A minimum direct gap of 3.6 eV, to within 0.2 eV, is sought among 10 sheets that contain chlorine. One candidate at a time is calculated with rev-vdW-DF2 in Quantum ESPRESSO 7.5.

In the following table, the mean nearest-neighbour distance known from earlier calculations is shown for each candidate.

```
candidate                     form  mean nearest-neighbour distance (Å)
AgPb4ClO4             single layer                                2.311
PbCl2      turned 180°, Cl over Cl                                2.924
ZnGeCl6                   2 layers                                2.345
CdCl2                     3 layers                                2.659
MgCl2                     2 layers                                2.514
ZrNCl                     2 layers                                2.340
Ge2NCl                    2 layers                                2.151
CdSiCl6                   2 layers                                2.292
TiPbCl6               single layer                                2.419
CaCl2                     2 layers                                2.743
```

In earlier results for sheets that contain chlorine, the mean nearest-neighbour distance and the minimum direct gap mostly rise together: a larger mean nearest-neighbour distance is accompanied by a larger minimum direct gap. The choice of candidates follows this trend.

The first crystal calculated is AgPb4ClO4, with a minimum direct gap of 2.8 eV. As the value lies below the target, TiPbCl6 is selected, having a larger mean nearest-neighbour distance of 2.419 Å. It gives 2.0 eV. Contrary to the rule of thumb, the result for TiPbCl6 moved away from the target. The mean nearest-neighbour distance is therefore not a sufficient guide, and the search is continued. As the value lies below the target, CdCl2 is selected, having a larger mean nearest-neighbour distance of 2.659 Å. It gives 3.5 eV. This is the crystal that was sought, and the search ends after three runs.